# Which pressure gives InAlSb2 (R3m) the wanted minimum direct gap

Search over the pressure for InAlSb2 (R3m), target minimum direct gap 0.869 eV, tolerance 0.020 eV. Method HSE06@PBE, program GPAW. Structures: relaxed with PBE before these calculations. Only the following settings are open for runs: 0, 0.5, 1, 1.5 and 2 GPa.

At 0 GPa the first run gives 0.776 eV.

The starting setting was the end of the available range, and its value was too low. The search can move in one direction only. Next: 0.5 GPa, giving 0.857 eV. The run at 0.5 GPa gives 0.857 eV, which meets the target. Runs made: two runs.